## The mean nearest-neighbour distance of crystals of space group Pm-3m and a search for a target value

Our candidates are 11 crystals of space group Pm-3m. The goal is a mean nearest-neighbour distance of 2.435 Å, within 0.030 Å. Each calculation uses SevenNet-l3i5 in SevenNet and covers one crystal.

We do not need to calculate the mean atomic mass. It is known for all candidates:

| candidate | mean atomic mass (u) |
|---|---|
| LaHo3N4 | 86 |
| ZrHf3N4 | 85 |
| Sn3PbSeS3 | 92 |
| Sn3PbTe4 | 134 |
| ZnSn3O4 | 61 |
| SiPb3O | 133 |
| Mg3SnO | 42 |
| Cr3InN4 | 41 |
| Ti3TlN | 72 |
| Mg3TeC | 43 |
| ErRh3C | 98 |

Among crystals of space group Pm-3m, a higher mean atomic mass mostly goes with a larger mean nearest-neighbour distance, according to earlier results. That helps us pick the next candidate. Our first calculation is for ZnSn3O4. It gives 2.477 Å. Too high. The next candidate should have a lower mean atomic mass. We choose Mg3TeC, whose mean atomic mass is 43 u, and get 2.434 Å. So the search ends here, after two runs. This is the crystal we wanted.